This search varies the biaxial strain in the (010) plane for Y2Sc3Al3N8 (Cm). The target is a volume per atom of 11.11 Å³, give or take 0.02 Å³. The calculations use r2SCAN in VASP 6.6.1. The runs are limited to -2.4, -1.6, -0.8 and 0 %.

A run at -1.6 % comes first. It gives 11.23 Å³.

So far the result is too high. Since stretching a crystal usually gives it more volume, the next run uses -2.4 %. The result is 11.12 Å³.

This is close enough to the target of 11.11 Å³. The search is complete.